Among 13 crystals of space group P3m1, the one sought has a Fermi velocity of 3.261 ×10⁵ m/s, allowing 0.300 ×10⁵ m/s. Its Fermi velocity is obtained candidate by candidate with PBE in FLEUR. The crystal structures had been relaxed with r2SCAN before these calculations. Each candidate's mean atomic mass, known beforehand, is given in the following table.

| candidate | mean atomic mass (u) |
|---|---|
| CuAgAuSn | 121.8 |
| TaSiC2 | 58.3 |
| AgSn | 113.3 |
| TaWN2 | 98.2 |
| NbAlN2 | 37.0 |
| AlWAsC | 74.4 |
| Ti2AlRu | 55.9 |
| InAg2Au | 131.9 |
| Ti2AlAg | 57.6 |
| AlWCN | 59.2 |
| TiWC | 81.2 |
| InCuAg2 | 98.5 |
| GeSnPbC | 102.6 |

Within crystals of space group P3m1, earlier results link a higher mean atomic mass to a higher Fermi velocity in most cases, which guides the choice of candidates. The search opens with Ti2AlRu, whose Fermi velocity comes out as 2.694 ×10⁵ m/s. Since the result falls short of the target, TaSiC2 follows, its mean atomic mass being higher at 58.3 u. The result is 3.322 ×10⁵ m/s. With this result, the crystal sought has been found, and the search stops after two runs.